Using HSE06@PBE in GPAW, we look for the thickness of a film with (11-20) faces that brings the ionisation energy of AlBP2 (P3m1) to 5.22 eV, within 0.05 eV. The structures used here come from an earlier relaxation with PBEsol, not with the method of the present calculations. Keep in mind that the settings are fixed in advance. Only 3.5, 7, 10.5 and 13.9 Å can be used.

As a starting point, we take 3.5 Å. The result is 6.01 eV. The first run was made at an extreme setting, and the result was above the target. This leaves settings on one side only. We therefore try 7 Å next and obtain 5.65 eV. The last step went the right way but not far enough. The next run goes further, to 10.5 Å, and gives 5.22 eV. That is close enough to 5.22 eV, and no further runs are needed.